At which biaxial strain in the (0001) plane does the density of PtSe2 (CdI2 type) reach 9.46 g/cm³, within 0.01 g/cm³? We answer this with rev-vdW-DF2 calculations in VASP 6.6.1. Calculations are available only at 0, +0.75, +1.5 and +2.25 %.

At +2.25 %, the result is 9.39 g/cm³.

The value is too low. Since stretching a crystal usually lowers its density, the next setting is +0.75 %, which gives 9.46 g/cm³.

This is within tolerance, and the search ends.